## Screening crystals of space group R-3m by elastic constant C12

Target: an elastic constant C12 of 189 GPa, within 1 GPa. Candidates: 13 crystals of space group R-3m. Each is calculated in turn with rev-vdW-DF2 in VASP 6.6.1.

The table lists the mean nearest-neighbour distance of each candidate, taken from earlier calculations.

| candidate | mean nearest-neighbour distance (Å) |
|---|---|
| Sb4Se3 | 2.886 |
| C | 1.424 |
| ZnCl2 | 2.473 |
| CoCl2 | 2.415 |
| La2GeI2 | 3.160 |
| FeCl2 | 2.450 |
| MnBr2 | 2.683 |
| SnSe2 | 2.745 |
| La2GeBr2 | 3.070 |
| MgGa2Se4 | 2.435 |
| SnPbI4 | 3.226 |
| NiCl2 | 2.384 |
| La2GeCl2 | 2.968 |

For crystals of space group R-3m, earlier results link a larger mean nearest-neighbour distance to a lower elastic constant C12 in most cases, which helps pick the next candidate.

1. The first candidate is La2GeI2, with an elastic constant C12 of 16 GPa.
2. That is too low, so the next candidate has a smaller mean nearest-neighbour distance: C, at 1.424 Å. It gives 189 GPa.

That matches 189 GPa within the tolerance. The search stops after two runs.